### Adjusting biaxial strain in the (001) plane to reach a target mean nearest-neighbour distance in Ta2AsP (Imm2)

To find the biaxial strain in the (001) plane that gives Ta2AsP (Imm2) a mean nearest-neighbour distance of 2.5582 Å (within 0.0008 Å), we ran a series of PET-OMat-S calculations in UPET 0.3.1. Only the settings -0.5, 0, +0.5 and +1 % can be used here, so any value in between has to be judged from these runs.

We start at -0.5 %. This gives 2.5526 Å. At this point the result is too low. It is known that stretching a crystal usually moves its atoms apart. Following that, the next run uses 0 %, and the value there is 2.5577 Å. This falls inside the tolerance, so no further runs are needed. In total the search took two runs.